# Screening crystals that contain oxygen for a chosen band gap

This search covers 10 crystals that contain oxygen. The target is a band gap of 2.5 eV, within 0.2 eV, and each candidate gets its own PBE run in CP2K 2026.2. The structures were relaxed beforehand with PBEsol. Each candidate's mean atomic mass is given here:

\begin{tabular}{lr}
\hline
candidate & mean atomic mass (u) \\
\hline
Ca2Ta2O7 (Fd-3m) & 50.37 \\
BaSrHfTiO6 (Pmm2) & 54.73 \\
YIn2Cu3O6 (C2/m) & 50.43 \\
La3ScO6 (R3) & 55.77 \\
ZnCd4O5 (R-3m) & 59.50 \\
HfTiSi2O8 (Imm2) & 34.21 \\
ZrO2 (I4/m) & 41.07 \\
Si3CO8 (C2) & 18.69 \\
Sr3Ru2Br2O5 (I4/mmm) & 58.73 \\
TaNbCr2O8 (Imm2) & 42.15 \\
\hline
\end{tabular}

Earlier results for crystals that contain oxygen show that a higher mean atomic mass mostly goes with a smaller band gap. This guides the choice.

We calculate ZrO2 first and get 3.9 eV. The value is above the target. We move to a higher mean atomic mass and try Ca2Ta2O7 (50.37 u), which gives 2.4 eV. This crystal is the one we were looking for.